Searching crystals of space group R-3m for a target maximum zone-centre phonon frequency without LO shift

The goal is a crystal with a maximum zone-centre phonon frequency without LO shift of 657 cm⁻¹, within 20 cm⁻¹. The candidates are 11 crystals of space group R-3m. We compute them one after another with PET-OMAD-S in UPET 0.3.1.

The mean atomic mass is already known for every candidate, as listed below.

| candidate | mean atomic mass (u) |
|---|---|
| CsLuS2 | 93.0 |
| VGaS2 | 46.2 |
| LiCoSe2 | 56.0 |
| Bi4S3 | 133.2 |
| Sc4ZnGa2Ru | 60.7 |
| ScNbC2 | 40.5 |
| NaScSe2 | 56.5 |
| MgCN2 | 16.1 |
| LaCuO2 | 58.6 |
| YSc3P4 | 43.5 |
| Zn5Ga3 | 67.0 |

The choice of candidates follows a trend in earlier results for crystals of space group R-3m. There, a higher mean atomic mass mostly comes with a lower maximum zone-centre phonon frequency without LO shift.

1. The search begins with YSc3P4. Its maximum zone-centre phonon frequency without LO shift is 353 cm⁻¹.
2. This falls short of the target. The next candidate has a lower mean atomic mass. We choose MgCN2, with 16.1 u, which yields 2124 cm⁻¹.
3. A linear estimate from the last two results suggests a mean atomic mass near 38.8 u. The closest remaining candidate is ScNbC2, with 40.5 u. Its result is 688 cm⁻¹.

The search ends without a match. The results so far and the search rule place the wanted crystal at a mean atomic mass between 40.5 u and 43.5 u. No untried candidate has a mean atomic mass in that range. The closest result was that of ScNbC2, at 688 cm⁻¹.